Goal of this workflow: a strain normal to the plane of 1.60 % (within 0.10 %) for CoSO4 (Cmcm), reached by adjusting the biaxial strain in the (100) plane. Each run is an r2SCAN calculation in VASP 6.6.1. You can choose from -2.4, -1.2, +1.2 and +2.4 %. Other settings cannot be run.

Our first setting is +2.4 %, which gives -1.38 %.

So far the value is too low, and a crystal that is stretched in a plane usually gets thinner across it. That points to -1.2 % as the next setting, and it gives 0.76 %.

A linear estimate from the last two runs suggests -2.6 %. The nearest setting on offer is -2.4 %, and it gives 1.56 %.

This meets the target within the tolerance. The search took three runs in total.